**Search for a density target among crystals that contain silicon**

This section searches 12 crystals that contain silicon for a density of 3.790 g/cm³ within 0.200 g/cm³, calculating one candidate after another with PET-OMat-S in UPET. The following table gives the known mean atomic mass of all candidates.

```
candidate   structure  mean atomic mass (u)
SiGe             Pmm2                    50
ZrSiC2            R3m                    36
TiCoNi2Si2     Pmc2_1                    47
Na6SiS          P-6m2                    25
HfPtRuSi2       I-4m2                   106
SiGeSn2O8       P-4m2                    39
Sc2CoSiAs4      P-6m2                    60
SiGe4Sn3        P-43m                    84
SiGe            P-3m1                    50
K2SiF6          Fm-3m                    24
SiB4             R-3m                    14
HfSi         P6_3/mmc                   103
```

Earlier results for crystals that contain silicon show that those with a higher mean atomic mass mostly have a higher density. This guides the choice of the next candidate.

The first run, on Na6SiS, yields 1.602 g/cm³. The value is below the target, which calls for a higher mean atomic mass. SiGe (Pmm2), at 50 u, gives 3.810 g/cm³. This crystal is the one sought, and the search ends after two runs.